**Mean nearest-neighbour distance of BaSrZr2O6 (P4/mmm) as a function of shear strain between [001] and [100]**

The aim is to find the shear strain between [001] and [100] at which BaSrZr2O6 (P4/mmm) has a mean nearest-neighbour distance of 2.2325 Å, within 0.0010 Å. The mean nearest-neighbour distance is calculated with PBEsol in VASP. The available settings are limited to 0, +2.25, +4.5 and +6.75 %.

A first calculation at 0 % gives 2.2439 Å. With the extreme setting already giving too high a value, only settings in one direction are left to test. Next is +4.5 %, with a result of 2.2345 Å. This step was in the right direction but too short. Continuing to +6.75 % gives 2.2292 Å. The results for +4.5 % and +6.75 %, two neighbouring settings, lie on either side of 2.2325 Å and both miss the tolerance. The best available setting is +4.5 %, giving 2.2345 Å. By linear interpolation, the target corresponds to approximately +5.3 %.